### Among crystals that contain tellurium, a crystal with a given band gap

Which of 11 crystals that contain tellurium has a band gap of 1.71 eV, within 0.10 eV? The band gap is calculated with PBE0 in PySCF for one candidate at a time. The structures used here had been relaxed beforehand with PBE.

Listed below is the mean atomic mass of every candidate, which is known in advance.

| candidate | mean atomic mass (u) |
|---|---|
| Pb2TeS (R-3m) | 144 |
| In2CdTe4 (I-4) | 122 |
| CuAu2TeS3I (Cm) | 101 |
| Al2CdTe4 (I-4) | 97 |
| Hg2TeSe (P-4m2) | 152 |
| ZnTe (zinc blende) | 96 |
| Hg2TeSe (P3m1) | 152 |
| Cd3TeSe2 (P3m1) | 104 |
| CuAg2TeS3I (Cm) | 79 |
| Hg4Te3Se (P-43m) | 158 |
| Li2Te (antifluorite) | 47 |

Earlier results for crystals that contain tellurium show that those with a higher mean atomic mass mostly have a smaller band gap, which guides the choice among these candidates. The search starts with Hg2TeSe (P3m1), which gives 0.00 eV. The value falls short, so the choice falls on a lower mean atomic mass: Cd3TeSe2 (104 u) yields 1.33 eV. Linear estimation from the last two results suggests a mean atomic mass of about 90 u. Nearest among those left is ZnTe, with 96 u, which gives 2.54 eV. On a straight line through the two latest results, the target lies near a mean atomic mass of 101 u. Among the remaining candidates, CuAu2TeS3I (101 u) is closest and yields 1.74 eV. The crystal thus meets the target within the tolerance, and the search ended.